Which of 13 crystals that contain titanium has a bulk modulus of 201.96 GPa, within 6.00 GPa? The bulk modulus is calculated with PET-MAD-S 1.6 in UPET 0.3.1, one candidate at a time. For each candidate, the formation energy is available from earlier calculations, as listed here.

```
candidate	formation energy (eV/atom)
TiAl4Cu (I4/mmm)	0.019
TiVC (R3m)	-0.662
TiNbRu2 (P4/mmm)	-0.547
TiTaNb2N4 (R3m)	-1.333
Hf3TiAl2C2 (P3m1)	-0.786
HfTi2VSi8 (Cm)	-0.476
TiNbCN (P-6m2)	-1.085
HfTiGe2 (Amm2)	-0.447
TiVGe2 (R-3m)	-0.244
HfTiV2Zn12 (I4/mmm)	-0.166
Ti2VC2N (I4mm)	-1.209
TiN (rock salt)	-1.993
Ti2V2Si3Ge (Pmm2)	-0.358
```

Earlier calculations on crystals that contain titanium show that the bulk modulus mostly decreases as the formation energy increases. This rule, which we apply only to crystals that contain titanium, guides the choice.

For the first candidate, TiAl4Cu, we obtain a bulk modulus of 75.08 GPa.

This is too low, so we turn to a crystal with a lower formation energy: Ti2VC2N, with −1.209 eV/atom. It gives 249.62 GPa.

Drawing a straight line through the last two points, we expect the target near a formation energy of −0.874 eV/atom. The closest remaining candidate is Hf3TiAl2C2, at −0.786 eV/atom, which yields 132.19 GPa.

The linear estimate from the last two results is a formation energy of about −1.037 eV/atom. We take TiNbCN, whose formation energy of −1.085 eV/atom is nearest, and obtain 198.25 GPa.

This crystal meets the requirement, and we stop here after four runs.